## Screening crystals that contain indium for a given minimum direct gap

Candidates: 15 crystals that contain indium. Wanted: a minimum direct gap of 1.83 eV, allowing 0.09 eV. Each is calculated in turn with r2SCAN in the unnamed plane-wave code. Structures were relaxed beforehand with PBEsol.

The table gives the mean atomic mass of every candidate, already known before the search.

```
candidate           mean atomic mass (u)
Ga5InP6 (Cm)                          54
Al5In3As8 (Cm)                        67
Y2ScInN4 (C2/m)                       49
YScInN3 (P3m1)                        48
AlGaIn2As4 (Cm)                       78
Al2In4Sb3P3 (Cm)                      81
AlIn4Sb2P3 (Cm)                       82
ScGa2In3N6 (Cm)                       51
In2TlP3 (P3m1)                        88
Al2Ga3InAs4P2 (P1)                    62
Y4AlGaIn4N10 (Pm)                     53
AlIn2SbP2 (Imm2)                      73
GaIn6P7 (R3m)                         70
MgIn2O4 (spinel)                      45
ScInN2 (R-3m)                         47
```

Guide for the search: among crystals that contain indium, the mean atomic mass and the minimum direct gap have mostly moved in opposite directions in earlier results, a higher mean atomic mass going with a smaller minimum direct gap. Began with AlIn4Sb2P3 and got 0.31 eV. The value is too low, so the next pick has a lower mean atomic mass. Ga5InP6, with 54 u, gives 1.85 eV. This is the crystal sought (target 1.83 eV). Search stopped after two runs.